### Searching crystals of space group P3m1 for a chosen volume per atom

The aim is to find, among 12 crystals of space group P3m1, a crystal with a volume per atom of 17.622 Å³, allowing 0.700 Å³. Calculations with PBE in the unnamed code are done for one candidate after another. The following table gives the mean atomic mass, already available for all candidates.

| candidate | mean atomic mass (u) |
|---|---|
| PtICl | 119.1 |
| Mg3BiSb | 80.7 |
| Al2GaSb3 | 81.5 |
| Sc2BF2 | 27.7 |
| Zn4SeS3 | 54.6 |
| Zn3SeS2 | 56.5 |
| AlB3P4 | 22.9 |
| LuAl3N4 | 39.0 |
| Zn4Se3S | 66.3 |
| BeCd2S3 | 55.0 |
| CdHg2Se3 | 125.1 |
| Al2BN3 | 17.8 |

Among crystals of space group P3m1, a higher mean atomic mass has mostly gone together with a larger volume per atom in earlier results, and the search makes use of this.

The first candidate is Mg3BiSb, and its volume per atom comes out as 27.569 Å³.

As the value is too high, the next candidate should have a lower mean atomic mass. For Sc2BF2, with 27.7 u, the calculation gives 17.264 Å³.

The search thus ends with this crystal, which matches the target of 17.622 Å³ within the tolerance. In total it took two runs.